### The minimum direct gap of crystals of four elements and the search for a prescribed value

The aim is to identify, among 14 crystals of four elements, one with a minimum direct gap of 1.966 eV within 0.080 eV. The candidates are calculated one after the other with PBE in Quantum ESPRESSO. Earlier calculations provide the volume per atom for every candidate. These values are collected in the following table.

```json
[
  {"candidate": "Ba4In2Te2S5", "structure": "P4/mbm", "volume per atom (Å³)": 30.9},
  {"candidate": "TlAg2AsO4", "structure": "I-42m", "volume per atom (Å³)": 16.7},
  {"candidate": "TiTl2CdTe4", "structure": "I-42m", "volume per atom (Å³)": 33.5},
  {"candidate": "LuScAl2O6", "structure": "I-42m", "volume per atom (Å³)": 9.7},
  {"candidate": "Cs6IBrO2", "structure": "P4/mmm", "volume per atom (Å³)": 41.1},
  {"candidate": "Ba2TaGaO6", "structure": "P4/mmm", "volume per atom (Å³)": 13.7},
  {"candidate": "BaZrAl2O6", "structure": "R32", "volume per atom (Å³)": 11.2},
  {"candidate": "ZrSi2GeO8", "structure": "I-4m2", "volume per atom (Å³)": 10.5},
  {"candidate": "Hf2AgSbO6", "structure": "R3", "volume per atom (Å³)": 15.9},
  {"candidate": "Ba2HfTiO6", "structure": "Fm-3m", "volume per atom (Å³)": 13.9},
  {"candidate": "Be3CdSe3S", "structure": "R3m", "volume per atom (Å³)": 19.4},
  {"candidate": "CsBiP2Se6", "structure": "P2_1", "volume per atom (Å³)": 32.1},
  {"candidate": "CaZrAl2O6", "structure": "R32", "volume per atom (Å³)": 10.1},
  {"candidate": "K2YAuCl6", "structure": "Fm-3m", "volume per atom (Å³)": 30.7}
]
```

The selection makes use of the observation, from earlier results for crystals of four elements, that a larger volume per atom is mostly accompanied by a smaller minimum direct gap.

As the first candidate, Hf2AgSbO6 is taken. Its minimum direct gap comes out as 3.009 eV. To lower the result, a crystal with a larger volume per atom is required, and K2YAuCl6, with 30.7 Å³, is selected. It gives 2.507 eV. This result is too high, so a crystal with a larger volume per atom is taken next: TiTl2CdTe4, with a volume per atom of 33.5 Å³. It gives 1.070 eV. From a straight line through the two most recent results, a volume per atom of about 31.8 Å³ is expected to meet the target. The next candidate is CsBiP2Se6, whose volume per atom of 32.1 Å³ comes closest, and the result is 1.974 eV. With this, the crystal that was sought has been found.